### Screening crystals that contain samarium by degree of spin polarisation near the Fermi level

Which of 8 crystals that contain samarium has a degree of spin polarisation near the Fermi level of 77.56 %, to within 0.80 %? The degree of spin polarisation near the Fermi level is calculated with PBE in FLEUR, one candidate at a time. The structures used here were relaxed in advance at the PBEsol level. The mean atomic mass of each candidate is already known and is listed below.

| candidate | structure | mean atomic mass (u) |
|---|---|---|
| SmNi2Si3 | P6/mmm | 59 |
| KSmO2 | P6_3/mmc | 55 |
| LaSm | R-3m | 145 |
| LaSmSb2Te2 | P4mm | 131 |
| LaSm | P4/mmm | 145 |
| SmFe2Pb2 | I4/mmm | 135 |
| SmCuSn | P6_3mc | 111 |
| LaSm | CsCl type | 145 |

Among crystals that contain samarium, a higher mean atomic mass has mostly gone with a lower degree of spin polarisation near the Fermi level in earlier results. The search uses this as a guide, within crystals that contain samarium.

First candidate: LaSmSb2Te2. It gives 81.90 %. Above the target, so the search moves to a higher mean atomic mass. LaSm (R-3m), with 145 u, gives 67.24 %. A straight line through the two latest results meets the target at a mean atomic mass of about 135 u. SmFe2Pb2 (135 u) is the nearest still untried, and it gives 76.82 %. That result meets the target of 77.56 %, and the search stops after three runs.